Which of 11 crystals of three elements has a formation energy of -2.4916 eV/atom, to within 0.0900 eV/atom? The formation energy is obtained candidate by candidate from LDA calculations in VASP.

Values of volume per atom for the candidates, obtained in earlier calculations, are collected in the table below.

\begin{tabular}{lrr}
\hline
candidate & structure & volume per atom (Å³) \\
\hline
Pb2SeS & R-3m & 26.345 \\
YInN2 & P4/mmm & 13.254 \\
Ni5CuSn6 & P-3m1 & 16.515 \\
SnSiO4 & I4\_1md & 9.814 \\
MgInGe & half-Heusler & 23.206 \\
SiGe3S8 & R-3m & 18.196 \\
In3Ni2Pd & Cmmm & 17.327 \\
PdPtS2 & R3m & 16.684 \\
ReMo2O9 & P-3m1 & 13.310 \\
Sb4Te3S3 & P2/m & 26.849 \\
TaVSi & P3m1 & 15.152 \\
\hline
\end{tabular}

The choice of candidates rests on a trend seen in earlier results for crystals of three elements, where a larger volume per atom mostly comes with a higher formation energy. The search begins with YInN2, whose formation energy comes out as -1.0233 eV/atom. The value lies above the target. The search therefore moves to SnSiO4, with a smaller volume per atom of 9.814 Å³, and obtains -2.4803 eV/atom. This crystal thus meets the target of -2.4916 eV/atom within the tolerance and ends the search after two runs.